**Screening crystals that contain calcium for a target minimum direct gap**

We look for a crystal among 12 crystals that contain calcium whose minimum direct gap is 2.94 eV, to within 0.10 eV. Each candidate is calculated in turn, using HSE03 in VASP. Before these calculations, all structures had been relaxed with PBEsol. The following table gives the mean atomic mass of all candidates. These values were available before the search.

```
candidate             structure  mean atomic mass (u)
CaTiO3                      R3m                    27
Ca3SbN                    Pm-3m                    51
SrCaSn2O6                 Fm-3m                    46
BaCaTi2O6                 Fm-3m                    37
CaHCl                  P6_3/mmc                    26
CaMg2Bi2                  P-3m1                   101
Sr2CaGa3Sn3H3                R3                    65
CaTiO3         cubic perovskite                    27
CaZnSe2                    P3m1                    66
SrCaTi2O6                  P4mm                    32
Ca3PbO                    Pm-3m                    69
Sr2CaGa3Ge3H3                R3                    54
```

The choice of candidates follows a trend seen in earlier results for crystals that contain calcium. In these, a higher mean atomic mass usually comes with a smaller minimum direct gap.

Candidate one is Sr2CaGa3Ge3H3. Its calculated minimum direct gap is 1.33 eV. The result falls short of the target. So we choose CaTiO3 (R3m), whose mean atomic mass is lower at 27 u. Its result is 4.21 eV. From a linear estimate through the last two points, the target lies at a mean atomic mass of about 39 u. BaCaTi2O6, at 37 u, comes closest and returns 2.99 eV. This is the crystal that was looked for. No further candidates need to be checked.